Calculations with PBEsol in the unnamed plane-wave code are made, candidate by candidate, to find which of 10 crystals that contain gallium reaches a band gap of 2.0 eV within 0.1 eV.

The table below lists the mean nearest-neighbour distance of each candidate, taken from earlier calculations.

```
candidate	structure	mean nearest-neighbour distance (Å)
Ga2TeS2	I4_1md	2.35
Al3Ga2AsP4	R3m	2.37
ScGaO3	C2/m	1.89
LiLaGa6	P4/mmm	2.84
AlGa2InAs4	R3m	2.48
Ga2Tl2TeSe3	Fmm2	2.67
GaIn3P4	P-43m	2.44
GaAlP2	I-42d	2.36
LaGa2	P6/mmm	2.74
Ga2InBi3N6	P3m1	2.12
```

For crystals that contain gallium, earlier results indicate that the band gap is mostly smaller where the mean nearest-neighbour distance is larger. Candidates are chosen accordingly. The band gap of ScGaO3, taken first, comes out as 3.5 eV. A larger mean nearest-neighbour distance is sought because the last value is too high. The candidate Ga2TeS2 (2.35 Å) is taken and gives 2.0 eV. The crystal sought is thereby found, and no further candidates are examined.